## Selecting from films with (11-20) faces by target ionisation energy

The aim is to find, among 12 films with (11-20) faces, one with an ionisation energy of 6.835 eV, to within 0.070 eV. The ionisation energy is calculated with PBEsol in VASP, one candidate at a time.

The band gap of each candidate, from earlier calculations, is listed below.

| candidate | crystal structure | film | band gap (eV) |
|---|---|---|---|
| InGaZnO4(11-20) | R3m | 6.6 Å | 1.588 |
| Li2IBr(11-20) | – | 8 Å, I at the surface | 4.543 |
| CdSiTeC(11-20) | P3m1 | 3.9 Å | 1.431 |
| SnC(11-20) | P3m1 | 3.5 Å | 0.198 |
| MgZnO2(11-20) | R3m | 9.7 Å | 1.863 |
| In2TeC(11-20) | R3m | 7.9 Å | 0.678 |
| Zn3Cd2S5(11-20) | R3m | 7.8 Å | 2.188 |
| Zn2SeS(11-20) | P3m1 | 7.8 Å | 2.429 |
| AlGaInP3(11-20) | P3m1 | 9.9 Å | 0.967 |
| AlB2AsP2(11-20) | P3m1 | 6.7 Å | 0.263 |
| Si2Ge5C(11-20) | P3m1 | 7.5 Å | 0.348 |
| LaLuO3(11-20) | P3m1 | 3.7 Å | 2.922 |

The choice is guided by earlier results for films with (11-20) faces: where the band gap is larger, the ionisation energy is mostly higher too.

The search starts with LaLuO3(11-20), which gives 4.541 eV. Too low, so the search moves to a larger band gap and takes Li2IBr(11-20), with 4.543 eV. The result is 6.791 eV. Li2IBr(11-20) meets the target with 6.791 eV, after two runs.